Screening crystals of space group Pmn2_1 for a target formation energy

Target: a formation energy of −0.5688 eV/atom, within 0.0200 eV/atom, among 10 crystals of space group Pmn2_1. Candidates are calculated sequentially with SevenNet-l3i5 in SevenNet.

For all candidates, the mean atomic mass is available in advance:

<table>
<tr><th>candidate</th><th>mean atomic mass (u)</th></tr>
<tr><td>HfNiSi2</td><td>73.3</td></tr>
<tr><td>Mg2GaAgS4</td><td>44.3</td></tr>
<tr><td>TiCo2NiSi2</td><td>46.8</td></tr>
<tr><td>GaCd2AgS4</td><td>66.3</td></tr>
<tr><td>GaAlP2</td><td>39.7</td></tr>
<tr><td>GaAlN2</td><td>31.2</td></tr>
<tr><td>GaAlSb2</td><td>85.1</td></tr>
<tr><td>ScTaO4</td><td>48.3</td></tr>
<tr><td>NbCo2NiSi2</td><td>54.3</td></tr>
<tr><td>GaAlAs2</td><td>61.6</td></tr>
</table>

Among crystals of space group Pmn2_1, a higher mean atomic mass has mostly gone with a higher formation energy in earlier results. The search uses this to decide which candidate to try.

The search starts with ScTaO4. Its formation energy comes out at −3.1197 eV/atom. Too low. The next choice is GaAlSb2, whose mean atomic mass of 85.1 u is higher, and it yields −0.1528 eV/atom. The result lies above the target. We therefore move to a lower mean atomic mass and try HfNiSi2 (73.3 u), which gives −0.5801 eV/atom. This is the crystal the search was looking for, so it ends here.